**The strain along [010] under uniaxial stress at which W2Mo2SeS7 (Pm) reaches a desired density**

We look for the strain along [010] under uniaxial stress that brings the density of W2Mo2SeS7 (Pm) to 7.14 g/cm³, within 0.01 g/cm³, using PET-OMAD-S+D3(BJ) calculations in UPET. Each candidate setting must come from this list: -3, -2, -1 and 0 %.

Starting at -3 %, we get 7.27 g/cm³.

So far the result is too high, and physics points the way: stretching a crystal usually lowers its density. The search therefore tries -1 % and obtains 7.19 g/cm³.

A straight line through the last two runs reaches the target at about +0.3 %. The nearest available setting is 0 %, and it gives 7.15 g/cm³.

This result lies close enough to the target of 7.14 g/cm³, and the search ends after three runs.